Objective: the shear strain between [110] and [001] at which Mo (bcc) has a mean nearest-neighbour distance of 2.6855 Å, to within 0.0030 Å. Method: MEAM as implemented in LAMMPS. Calculations are available only at the following settings: 0, +1.5, +3 and +4.5 %.

An initial run at 0 % gives 2.7250 Å. With the first result, obtained at the end of the range, exceeding the target, the remaining candidates all lie on one side. +1.5 % follows and yields 2.7057 Å. Taking the last two results as linear gives about +3.1 % for the target. The nearest available setting is +3 %, with 2.6865 Å. This lies within the tolerance, and the search ends.